The target is a density of 3.489 g/cm³ for Mg3PbS4 (R3m), with a tolerance of 0.010 g/cm³. The setting varied is pressure, and each point is calculated with r2SCAN in VASP 6.6.1. Only 0, 1, 2, 3 and 4 GPa can be used as settings for the runs.

Starting from 1 GPa gives 3.426 g/cm³.

The search moves to 2 GPa, because the value is too low and pressure raises the density. The result there is 3.486 g/cm³.

With the result this close to 3.489 g/cm³, within the tolerance, no further runs are needed. The search took two runs.